# Finding a crystal with a given volume per atom among crystals that contain fluorine

We are looking for a volume per atom of 14.035 Å³, within 0.500 Å³, among 11 crystals that contain fluorine. The volume per atom is calculated for one crystal at a time, with r2SCAN in VASP.

The candidates and their known mean atomic mass are as follows.

```
candidate  structure  mean atomic mass (u)
Li2CuF4       P2_1/c                  21.9
Rb2CoF6        Fm-3m                  38.2
KClF4         I4/mcm                  25.1
Cs2SiCl5F       I4mm                  54.5
Cd2NF          P-3m1                  64.5
BaBrF         P4/nmm                  78.7
Li3InF6        Fm-3m                  25.0
VCuI2F          P2/m                  77.5
LuOF            R-3m                  70.0
CaZnBiF       P4/nmm                  83.4
CaFeSbF       P4/nmm                  59.2
```

For crystals that contain fluorine, earlier results show the mean atomic mass and the volume per atom mostly rising together, so a higher mean atomic mass suggests a larger volume per atom. That guides our choice. First up is BaBrF, with a result of 25.428 Å³. Since the result exceeds the target, the next candidate has a lower mean atomic mass. This is Rb2CoF6 (38.2 u), which gives 16.766 Å³. Using a linear estimate through the last two points, we aim for a mean atomic mass of about 25.4 u. That leads us to KClF4, with 25.1 u, and the result is 16.460 Å³. Too high a result points to a lower mean atomic mass, and Li2CuF4, at 21.9 u, is calculated next, yielding 9.547 Å³. Being below the target, the result points to a higher mean atomic mass. For Li3InF6 (mean atomic mass 25.0 u), the calculation gave 12.543 Å³. At this point the exercise has a clear outcome. Following the rule, the wanted crystal should have a mean atomic mass from 25.0 u to 25.1 u, but no untried candidate lies in that interval. Of the crystals we did compute, Li3InF6 came nearest, with 12.543 Å³. In all, the search took five runs.